Among 14 crystals of space group Cm that contain carbon, is there one whose bulk modulus comes to 122 GPa, within 10 GPa? The bulk modulus of each candidate is worked out in turn, using MACE-MPA-0 in MACE 0.3.16. For each candidate, the volume per atom has already been calculated. Those values are as follows.

| candidate | volume per atom (Å³) |
|---|---|
| Si3Sn2C5 | 12.61 |
| GeSnPb5C5 | 20.24 |
| Zr2Hf4CN5 | 11.93 |
| W4MoC5 | 10.25 |
| ZrSi5SnC5 | 13.06 |
| Ge7C | 20.24 |
| TaSi5SnC5 | 12.74 |
| NbSiC2 | 12.15 |
| Ta4Nb2C3 | 13.99 |
| HfTi2Nb3C3N3 | 10.88 |
| Si7Ge3SnC5 | 14.81 |
| Si4Sn5C3 | 19.89 |
| MnSiCO | 11.90 |
| TaNb2C3 | 11.75 |

For crystals of space group Cm that contain carbon, past results indicate that the volume per atom and the bulk modulus tend to move in opposite directions. A larger volume per atom therefore points to a lower bulk modulus, which informs the next choice.

1. The first candidate is Zr2Hf4CN5, with a bulk modulus of 268 GPa.
2. The last result is too high. Going to a larger volume per atom means Ta4Nb2C3, with 13.99 Å³, and its result is 276 GPa.
3. Here the rule of thumb fails: the value for Ta4Nb2C3 moves away from the target, so the volume per atom cannot be all that matters. The search carries on. Since the value is above the target, a crystal with a larger volume per atom comes next. Si4Sn5C3, whose volume per atom is 19.89 Å³, yields 72 GPa.
4. Too low, so we turn to a smaller volume per atom, choosing Si7Ge3SnC5 (14.81 Å³), which gives 116 GPa.

This is the crystal being sought, so the search ends here.